# Selection of crystals that contain lead by minimum direct gap

Among 14 crystals that contain lead, one is sought whose minimum direct gap equals 1.3 eV, to within 0.1 eV. Candidates are calculated one after another with rev-vdW-DF2, using VASP 6.6.1.

The formation energies of the candidates are known from previous calculations and are given below.

| candidate | formation energy (eV/atom) |
|---|---|
| PbTiO3 (P4mm) | -2.5494 |
| MgPbS2 (Cm) | -0.9000 |
| SnPb5O8 (P-1) | -1.2958 |
| PbSb2Te4 (R-3m) | -0.1977 |
| Pb8Te2Se3S3 (Pm) | -0.5238 |
| ZrPbS4 (P3m1) | -0.8911 |
| ZnPbSe2 (Cm) | -0.4331 |
| Pb4Se3S (P4/mmm) | -0.5864 |
| PbO (Pbcm) | -1.2408 |
| NbPb3PO8 (R3m) | -2.0361 |
| GePbO2 (Cmc2_1) | -1.2287 |
| Mg2GePbO4 (Cm) | -1.9689 |
| CdPbO2 (C2/m) | -1.1571 |
| MgPbS2 (R3m) | -0.9446 |

Among crystals that contain lead, previous calculations indicate that a higher formation energy generally accompanies a smaller minimum direct gap. The search is directed accordingly.

1. The initial candidate, Pb4Se3S, gives a value of 0.3 eV.
2. This result is too low, so a crystal with a lower formation energy is taken next: SnPb5O8, whose formation energy is -1.2958 eV/atom. It gives 2.4 eV.
3. The last two results, taken along a straight line, suggest a formation energy near -0.9242 eV/atom. Among those not yet calculated, MgPbS2 (R3m) comes closest at -0.9446 eV/atom. Its result is 1.7 eV.
4. A straight line through the last two results places the target at a formation energy of about -0.7439 eV/atom. Among the remaining candidates, ZrPbS4 comes nearest, with -0.8911 eV/atom, and gives 0.6 eV.
5. As the result is too low, MgPbS2 (Cm) is chosen next, its formation energy of -0.9000 eV/atom being lower. It produces 1.3 eV.

The value lies within the tolerance of the target, and the crystal sought has been identified after five runs.